The aim of this search is to find which of 10 point defects in crystals that contain tellurium has a defect formation energy of 2.033 eV, within 0.200 eV. The defect formation energy is calculated for one candidate at a time with PBE in CP2K. The maximum shift of a host atom of each candidate is known from earlier calculations and is listed below.

| candidate | crystal structure | defect | max. shift of a host atom (Å) |
|---|---|---|---|
| Mg3CdTe4 | P-43m | Cd-on-Mg antisite, cell of 32 atoms | 0.04 |
| CsRbTeSe4 | Cm | Te-on-Se antisite (site 1 of 2), cell of 28 atoms | 0.14 |
| W3TeS5 | – | W vacancy (next to 5 S and 1 Te), sheet, cell of 26 atoms | 0.49 |
| Sb4Te5Se | – | Se-on-Te antisite (site 2 of 3), sheet, cell of 20 atoms | 0.05 |
| SrCaTeS | R3m | S vacancy, cell of 27 atoms | 0.07 |
| NiSbTe4 | P2/m | Ni vacancy, cell of 23 atoms | 0.45 |
| Ge4Te3S | Pm | Ge vacancy (site 3 of 4), cell of 31 atoms | 0.39 |
| SnSb2Te2S2 | – | S-on-Te antisite (next to 3 Sb), sheet, cell of 28 atoms | 0.05 |
| ZnCdHgTe3 | Imm2 | Cd vacancy, cell of 29 atoms | 0.31 |
| InBi2SbTe6 | – | Te vacancy (site 5 of 6), sheet, cell of 19 atoms | 0.18 |

Within point defects in crystals that contain tellurium, earlier results suggest that the defect formation energy is mostly higher where the maximum shift of a host atom is larger. The candidates are chosen with this in mind.

The first candidate is the S-on-Te antisite in SnSb2Te2S2, whose defect formation energy comes out as -0.147 eV. Since the value falls short of the target, the next candidate was chosen with a larger maximum shift of a host atom. This is the Cd vacancy in ZnCdHgTe3, at 0.31 Å, and the result was 2.361 eV. As the value is too high, the search moved to a smaller maximum shift of a host atom, taking the Te vacancy in InBi2SbTe6 (0.18 Å). The outcome was 1.070 eV. The search now ends without a result. According to the results so far and the rule that directed the search, a maximum shift of a host atom between 0.18 Å and 0.31 Å would be needed. None of the candidates not yet tried has a value in that range. The closest result belongs to the Cd vacancy in ZnCdHgTe3, with 2.361 eV.